## Adjusting biaxial strain in the (0001) plane to set the minimum direct gap of Ba2LaTaO6 (R-3)

The aim is to find the biaxial strain in the (0001) plane at which the minimum direct gap of Ba2LaTaO6 (R-3) equals 3.66 eV to within 0.01 eV. Calculations were performed with PBE in VASP. Atomic positions and cell parameters were taken from earlier relaxations with PBEsol. Within this data set, the setting takes the values -2, -1, 0, +1 and +2 % only.

The search starts at 0 %, with a result of 3.87 eV. Since the result exceeds the target and one run does not indicate the direction, a second calculation was made at +1 %. It yields 3.81 eV. The value approached the target but did not reach it. The next run, at +2 %, yields 3.67 eV. With 3.67 eV at +2 %, the target of 3.66 eV is reached. The search took three runs.